This entry records the search for the pressure at which the lattice parameter b of PtIr5W6 (Pmm2) reaches 13.3092 Å, within 0.0050 Å. Each run is a PBEsol calculation performed in GPAW 26.7.0. Calculations are available only at the following settings: 0, 2.5, 5 and 10 GPa.

A first calculation at 0 GPa returns 13.3390 Å.

So far the result is too high. It is known that pressure usually shortens the lattice parameters. The search therefore moves to 2.5 GPa, which yields 13.3107 Å.

With this result inside the tolerance, the search is complete after two runs.